We look for the pressure that brings the volume per atom of AlBAs2 (P-4m2) to 17.1 Å³, allowing a tolerance of 0.1 Å³. The calculations use PBEsol in Quantum ESPRESSO 7.5. Calculations are available only at 0, 2, 4 and 6 GPa, so the answer has to be one of these settings.

A first calculation at 2 GPa yields 17.7 Å³.

At present the result is too high. We know that pressure lowers the volume per atom, and this points towards 6 GPa. That setting gives 17.1 Å³. This is within the tolerance, so the search ends here.